## Crystals of the Cu3Au type: selection by minimum optical phonon frequency

Which of 10 crystals of the Cu3Au type has a minimum optical phonon frequency of 56.3 cm⁻¹, within 3.0 cm⁻¹? Candidates are run in turn with PET-OMAD-S in UPET 0.3.1. The candidates and their bulk moduli, as obtained in earlier calculations, are listed here.

| candidate | bulk modulus (GPa) |
|---|---|
| TaRu3 | 290.2 |
| Pt3Sn | 205.2 |
| LuTl3 | 45.2 |
| NaPb3 | 33.6 |
| VRh3 | 267.1 |
| Mg3Sn | 50.9 |
| Ag3Sn | 109.2 |
| AgPt3 | 219.2 |
| Cu3Au | 151.1 |
| ScIn3 | 62.9 |

Guiding rule, from earlier results for crystals of the Cu3Au type: the bulk modulus and the minimum optical phonon frequency mostly rise together, so a higher bulk modulus points to a higher minimum optical phonon frequency. Run 1: VRh3, 137.4 cm⁻¹. Too high. Moving to a lower bulk modulus, LuTl3 (45.2 GPa) is calculated and yields 54.7 cm⁻¹. The search ends here with this crystal. Total: two runs.